We seek a crystal among 14 selenium vacancies with a defect formation energy of 1.74 eV, within 0.09 eV. The defect formation energy is computed for one candidate at a time. The calculations use r2SCAN+D3(BJ) in VASP.

The table gives the maximum shift of a host atom for each candidate. These values come from earlier calculations.

| candidate | crystal structure | defect | max. shift of a host atom (Å) |
|---|---|---|---|
| ZrSnSe4 | P2/m | Se vacancy (next to 1 Sn and 2 Zr), cell of 23 atoms | 0.40 |
| Mo2TeSeS2 | P3m1 | Se vacancy, cell of 23 atoms | 0.04 |
| ZrTeSe | P3m1 | Se vacancy, cell of 26 atoms | 0.35 |
| W4Se3S5 | Cm | Se vacancy (site 2 of 3), cell of 23 atoms | 0.09 |
| Pt5Te2Se8 | P-3m1 | Se vacancy (site 4 of 4), cell of 44 atoms | 0.15 |
| Ga4Se3S | P3m1 | Se vacancy (site 1 of 3), cell of 31 atoms | 0.19 |
| Hf3Te3Se2S | P3m1 | Se vacancy (site 1 of 2), cell of 35 atoms | 0.03 |
| MoSeS | P-3m1 | Se vacancy, cell of 23 atoms | 0.06 |
| Mo4Se7S | P3m1 | Se vacancy (site 6 of 7), cell of 35 atoms | 0.05 |
| HfTiSe2S2 | P2/m | Se vacancy, cell of 23 atoms | 0.35 |
| Sn2SeS3 | Cm | Se vacancy (site 2 of 2), cell of 23 atoms | 0.67 |
| NbW3Se8 | Pmm2 | Se vacancy (site 4 of 4), cell of 23 atoms | 0.15 |
| GeSnSe4 | P-3m1 | Se vacancy (next to 3 Ge), cell of 23 atoms | 0.14 |
| InSe | R3m | Se vacancy (site 1 of 2), cell of 27 atoms | 0.36 |

We limit the rule to selenium vacancies. For these, earlier results show that a larger maximum shift of a host atom mostly means a lower defect formation energy. The next candidate is chosen accordingly. The first calculation is for the Se vacancy in InSe. It yields 2.62 eV. The value is too high. We choose the Se vacancy in Sn2SeS3, whose maximum shift of a host atom is larger, at 0.67 Å. It returns 1.76 eV. This crystal meets the target of 1.74 eV. The search stops here.